**Search over pressure for a target lattice parameter a of Al2SbP (R3m)**

At which pressure does the lattice parameter a of Al2SbP (R3m) come to 4.1312 Å, to within 0.0020 Å? Calculations with PBE in VASP 6.6.1 are used to find out. Only the settings 0, 0.5, 1 and 2 GPa can be run.

At 0 GPa, the calculated value is 4.1418 Å.

Given that the present value is too high and that pressure usually shortens the lattice parameters, the appropriate next setting is 0.5 GPa. It gives 4.1303 Å.

This meets the target of 4.1312 Å within the tolerance, and the search stops here.

By interpolation between the calculated points, exactly 4.1312 Å corresponds to roughly 0.461 GPa.